### Finding the biaxial strain in its plane that gives Mo2Se3S (single layer) a desired mean nearest-neighbour distance

This section seeks the biaxial strain in its plane at which Mo2Se3S (single layer) attains a mean nearest-neighbour distance of 2.4339 Å, to within 0.0009 Å, using PET-OMAD-S+D3(BJ) as implemented in UPET 0.3.1. Calculations are available only at -1.5, -0.75, 0, +0.75 and +1.5 %, so the answer can be given only in terms of these settings.

The search begins at +1.5 %, where the calculation yields 2.4526 Å. The present value is too high. Given that stretching a crystal usually moves its atoms apart, the appropriate step is towards 0 %, and the run at that setting returned 2.4430 Å. From a straight line through the last two results, the target should be reached at about -1.42 %, and the run at the nearest available setting, -1.5 %, yields 2.4339 Å. No further calculation is required, as this result already lies within the tolerance.

For reference, the table that follows lists every run discussed so far, arranged in the sequence in which it was performed.

```
strain (%),mean nearest-neighbour distance (Å)
1.5,2.4526
0,2.4430
-1.5,2.4339
```